Which pressure gives KBr (rock salt) a volume per atom of 32.78 Å³, to within 0.40 Å³? This is determined by calculations with PBEsol in VASP. Only the settings 0, 1.5, 3 and 6 GPa are available for runs.

The search begins at 0 GPa, which gives 35.22 Å³. The result so far is too high, and pressure lowers the volume per atom. This points to 3 GPa. Result: 30.69 Å³. A straight line through the last two runs reaches the target at about 1.6 GPa. The nearest available setting is 1.5 GPa, which gives 32.53 Å³. This is within the tolerance, and the search ends after three runs.

The runs are summarized below in the order in which they were performed.

\begin{tabular}{lr}
\hline
pressure (GPa) & volume per atom (Å³) \\
\hline
0 & 35.22 \\
3 & 30.69 \\
1.5 & 32.53 \\
\hline
\end{tabular}